Exercise: finding a wanted band gap among crystals that contain oxygen

Problem: which of 14 crystals that contain oxygen has a band gap of 4.5 eV, within 0.2 eV? We calculate the band gap one candidate at a time, with PBE+D3 in GPAW. All crystal structures had been optimized with PBEsol before the calculations.

We already have the mean atomic mass for each crystal. It is shown in the table.

| candidate | structure | mean atomic mass (u) |
|---|---|---|
| BeO | P4_2/mnm | 12.5 |
| Zn3CdO4 | Cm | 46.6 |
| BiAsO4 | I-4 | 58.0 |
| SiGe2SnO8 | C2/m | 35.0 |
| KZn2BCl2O3 | R32 | 33.3 |
| CaMgO2 | R-3m | 24.1 |
| LiAgCO3 | P2_1 | 29.1 |
| Al5In3O12 | P1 | 33.6 |
| CdSnO3 | R-3 | 55.8 |
| SiO2 | P3_221 | 20.0 |
| CdSnO3 | R32 | 55.8 |
| LaLuMgO4 | I4mm | 57.5 |
| Bi2SeO2 | I4/mmm | 105.8 |
| BAsO4 | I-4 | 25.0 |

We can use a trend found in earlier results for crystals that contain oxygen. In these crystals, the band gap is mostly smaller where the mean atomic mass is higher. That guides our choice.

We start with BiAsO4. The calculation gives 3.4 eV. Too low. Next comes Zn3CdO4, with a lower mean atomic mass of 46.6 u. It yields 0.3 eV. For Zn3CdO4, the value went the wrong way. So the mean atomic mass does not fully determine the outcome. The search goes on. We are below the target. We therefore move to a lower mean atomic mass. The candidate BeO has 12.5 u and gives 7.2 eV. We draw a straight line through the last two results. It reaches the target near a mean atomic mass of 25.8 u. The closest candidate left is BAsO4 (25.0 u), which gives 4.5 eV. This is within the tolerance. So this crystal is the one we were looking for.